Setting the biaxial strain in its plane to reach a target band gap in Sn4TeSe3 (single layer)

We sought the biaxial strain in its plane at which the band gap of Sn4TeSe3 (single layer) reaches 1.035 eV, within 0.009 eV. The band gap was calculated with LDA in GPAW 26.7.0. The structures used here had been relaxed with HSE06. Only 0, +0.75, +1.5 and +2.25 % are available as settings for the runs.

At 0 %, the result is 0.938 eV. Since the first run used an extreme setting and came out too low, the search could only continue in one direction. +0.75 % was next and gave 1.032 eV. This lies within the tolerance, which ends the search after two runs.